Which of 9 films with (11-20) faces that contain oxygen reaches an electron affinity of 2.96 eV, to within 0.10 eV? Candidates are calculated in turn with PBEsol in SIESTA. All structures were first relaxed with r2SCAN and then used for these calculations.

The table below lists the band gap of every candidate, taken from earlier calculations.

```
candidate        crystal structure    film  band gap (eV)
BaRu2O6(11-20)               P-31m   5.3 Å          0.387
NaBiO3(11-20)                  R-3   8.4 Å          0.851
KMgNiIO6(11-20)               P312  10.4 Å          0.343
BaMgC2O6(11-20)               R-3m   7.5 Å          3.858
LaLuO3(11-20)                 P3m1   3.7 Å          3.252
Al2CO(11-20)                 P-6m2   5.2 Å          1.834
MgZnO2(11-20)                  R3m   9.7 Å          2.001
MgScGaO4(11-20)                R3m   4.9 Å          3.112
ScInO3(11-20)                 P3m1   8.4 Å          2.099
```

Within films with (11-20) faces that contain oxygen, those with a larger band gap have mostly shown a smaller electron affinity in earlier results, and the selection follows this rule.

1. The search opens with LaLuO3(11-20), at 1.12 eV.
2. Since the result falls short of the target, the next choice is Al2CO(11-20), whose band gap of 1.834 eV is smaller. It yields 2.99 eV.

This is the crystal sought, and the search ends.